The density of RbTiCuN2 (P-4m2) should reach 4.498 g/cm³, within 0.004 g/cm³. The strain along [001] under uniaxial stress needed for this is found from PBEsol calculations in GPAW. Calculations are available only at the following settings: -0.75, 0, +0.75 and +1.5 %.

A first run is made at 0 %. It gives 4.554 g/cm³.

The result is too high, and because stretching a crystal usually lowers its density, the next setting is +1.5 %. It yields 4.500 g/cm³. The result meets the target of 4.498 g/cm³ within the tolerance, so no further run is needed. The search took two runs.